### CaLi4B2O6 (Pnnm): setting the minimum direct gap by biaxial strain in the (100) plane

For CaLi4B2O6 (Pnnm), the question is which biaxial strain in the (100) plane gives a minimum direct gap of 4.666 eV, to within 0.020 eV. It is answered with PBE calculations in VASP 6.6.1. Calculations are restricted to -1.5, 0, +1.5 and +3 %, with no values in between.

At 0 %, the first result is 4.814 eV. Too high, but a single run cannot show which way to go. A second run at +3 % gives 4.520 eV.

Drawing a straight line through the last two results gives about +1.5 %, so the next run is at +1.5 %, the nearest setting. It gives 4.670 eV. That meets the target of 4.666 eV within the tolerance, and the search stops after three runs.